At what strain along [110] under uniaxial stress does the volume per atom of MgGa4CdO8 (F-43m) reach 11.30 Å³, within 0.01 Å³? Calculations with MACE-MPA-0 in MACE were used to find out. Bear in mind that we can only look at -2, -1, 0, +1 and +2 %, since those are the settings for which runs can be done here.

At +1 %, the starting point, the result is 11.39 Å³. The value so far is too high. Since stretching a crystal usually gives it more volume, the next setting to try is -1 %, which gives 11.30 Å³. That is close enough to the target of 11.30 Å³, and the search ends.